For Hf2InC (P6_3/mmc) I look for the strain along [1-100] under uniaxial stress that brings the volume per atom to 17.005 Å³ within 0.020 Å³. The runs are PBEsol calculations done in VASP 6.6.1. Only the settings -3, -2, -1 and 0 % are open to calculation.

The first run, at 0 %, gives 17.199 Å³. So far the result is too high. It is known that stretching a crystal usually gives it more volume. This points me to -1 %, and that run gives 17.097 Å³. From the last two runs, a straight line points to about -1.9 %. At -2 %, the nearest available setting, the result is 16.995 Å³. This result lies close enough to 17.005 Å³, and the search ends after three runs.